The question here is which pressure brings the exciton binding energy of SiO2 (C222_1) to 1.28 eV, within 0.01 eV. I ran HSE06+BSE in VASP 6.6.1 to find it. The geometries come from an earlier relaxation with HSE06. The available runs cover 0, 1.5, 3 and 4.5 GPa and nothing in between.

The run at 0 GPa comes out at 1.42 eV. My first run used a setting at one end of the available range, and the value came out too high. That left only the settings on one side. I ran 1.5 GPa next, and it gave 1.36 eV. A straight line through the last two runs reaches the target at about 3.5 GPa. The nearest setting available is 3 GPa, which gives 1.32 eV. The linear estimate from the last two points is 4.5 GPa. I take 4.5 GPa as the nearest available setting. It gives 1.28 eV. This lies close enough to the target of 1.28 eV, and I stopped after four runs.

For reference, here are all the runs from this entry, in the order they were made.

| pressure (GPa) | binding energy of the lowest direct exciton (eV) |
|---|---|
| 0 | 1.42 |
| 1.5 | 1.36 |
| 3 | 1.32 |
| 4.5 | 1.28 |